Using SevenNet-0 in SevenNet 0.13.0, we calculate the elastic constant C44 of 9 crystals that contain silicon one at a time until we find one that reaches 13.52 GPa within 2.00 GPa.

Before starting, we list the mean nearest-neighbour distance of each candidate, which is known from earlier calculations.

```
candidate           mean nearest-neighbour distance (Å)
NiRuSi4 (P4/mmm)                                  2.393
Si4GeSn2 (R3m)                                    2.464
HfTaSiC (R3m)                                     2.350
CdSiP2 (I-42d)                                    2.348
ZnSiO3 (R32)                                      1.854
IrSi2 (fluorite)                                  2.479
Ti2CoNi2Si4 (P3m1)                                2.357
CdCo2Si (P4/mmm)                                  2.449
Ni4Si3Ge (R3)                                     2.387
```

Within crystals that contain silicon, earlier results show that a lower elastic constant C44 is mostly found together with a larger mean nearest-neighbour distance, and we let this guide the choice.

1. We start with IrSi2, whose elastic constant C44 comes out as 11.21 GPa.
2. Since the value is too low, the search turns to a smaller mean nearest-neighbour distance, choosing Si4GeSn2 (2.464 Å). It gives 12.74 GPa.

With this result inside the tolerance, we have found the crystal we were looking for.